**Selecting, from crystals of space group I4mm, a crystal of given minimum direct gap**

Among 9 crystals of space group I4mm, one with a minimum direct gap of 2.017 eV within 0.050 eV is sought. Candidates are calculated one after the other with LDA using CP2K. Prior to these calculations, the crystal structures were relaxed with PBE. For all candidates, the mean atomic mass is known in advance and is given below.

```
candidate  mean atomic mass (u)
LaYCdO4                    57.7
LaYGeO4                    52.1
CaLaInO4                   51.1
LaYMgO4                    45.2
LaYZnO4                    51.0
CaLaAlO4                   38.6
ZrTiPb2O6                  64.9
CaLaScO4                   41.1
CaLaGaO4                   44.7
```

As earlier results for crystals of space group I4mm show, those with a higher mean atomic mass mostly have a smaller minimum direct gap, and this relationship informs the order in which candidates are examined.

1. As the first candidate, LaYZnO4 is calculated, yielding a minimum direct gap of 2.718 eV.
2. This value is too high, so a crystal with a higher mean atomic mass is considered next: LaYCdO4, whose mean atomic mass is 57.7 u. It gives 2.043 eV.

The calculation for LaYCdO4 gives 2.043 eV, which satisfies the target of 2.017 eV. The search thus ends after two runs.